For ZnHgSe2 (Cm), we look for the strain along [001] under uniaxial stress that gives a mean nearest-neighbour distance of 2.5033 Å (within 0.0005 Å). Calculations with PBEsol in the unnamed code will tell us. The available settings are -1, 0, +1 and +2 %. No values in between can be computed here.

The first run is at 0 %. It gives 2.4971 Å. So far the value is too low. Since stretching a crystal usually moves its atoms apart, the search moves to +2 %. That run gives 2.5033 Å. This is close enough to the target of 2.5033 Å. We stop here.